Question: which of 14 crystals with the half-Heusler structure has an effective electron mass of 2.562 mₑ, within 0.080 mₑ? We calculate the effective electron mass with LDA in FLEUR MaX-R8.1, one candidate at a time. Before these calculations, the structures had been relaxed with PBEsol. The table lists the band gap of every candidate, taken from earlier calculations.

```json
[
  {"candidate": "TiPdGe", "band gap (eV)": 0.72},
  {"candidate": "TaFeSb", "band gap (eV)": 0.83},
  {"candidate": "LuNiP", "band gap (eV)": 0.53},
  {"candidate": "HfNiSi", "band gap (eV)": 0.74},
  {"candidate": "ZrCoBi", "band gap (eV)": 1.01},
  {"candidate": "HfPtSi", "band gap (eV)": 1.34},
  {"candidate": "ZrCoP", "band gap (eV)": 1.30},
  {"candidate": "ZrPtGe", "band gap (eV)": 1.25},
  {"candidate": "HfNF", "band gap (eV)": 3.77},
  {"candidate": "ZrPdGe", "band gap (eV)": 0.70},
  {"candidate": "ZrCoAs", "band gap (eV)": 1.23},
  {"candidate": "VCoSi", "band gap (eV)": 0.50},
  {"candidate": "TiCoSb", "band gap (eV)": 1.10},
  {"candidate": "ZrCoSb", "band gap (eV)": 1.08}
]
```

For crystals with the half-Heusler structure, earlier results point one way: a larger band gap mostly comes with a larger effective electron mass. The choice of candidate follows this.

The first crystal calculated is ZrCoAs. Result: 2.300 mₑ.

Since that is too low, we pick a crystal with a larger band gap, namely ZrCoP at 1.30 eV. It gives 2.535 mₑ.

That fits, so the search stops with this crystal after two runs.